### Strain along [111] under uniaxial stress as a route to a target density in Na2WO4 (spinel)

To find the strain along [111] under uniaxial stress that brings the density of Na2WO4 (spinel) to 4.946 g/cm³ within 0.004 g/cm³, runs with CHGNet 0.3.0 in the chgnet package are made at several settings. Runs could be performed at -4.5, -3, -1.5 and 0 % and at no other settings.

To begin with, a run at 0 % gives 4.864 g/cm³. The value so far was too low. Since stretching a crystal usually lowers its density, the next run moved to -3 %, which gave 4.918 g/cm³. The last two runs, joined by a straight line, point to about -4.6 %. The closest available setting, -4.5 %, gives 4.949 g/cm³. The result falls within the tolerance, which concluded the search.